At which biaxial strain in the (11-20) plane does the mean nearest-neighbour distance of Ti2AlMoC2 (P6_3mc) reach 2.2005 Å, within 0.0020 Å? Calculations with r2SCAN in VASP answer this. Only the settings -3, -2, -1 and 0 % are available for a run, and the search stays within them.

The search begins at 0 %, which gives 2.2173 Å. At this point the value is too high. The next run uses -2 %, because stretching a crystal usually moves its atoms apart, and it gives 2.1863 Å. A linear estimate from the last two runs puts the target near -1.1 %. We run the nearest available setting, -1 %, and obtain 2.2015 Å. This lies within the tolerance, so the search stops after three runs.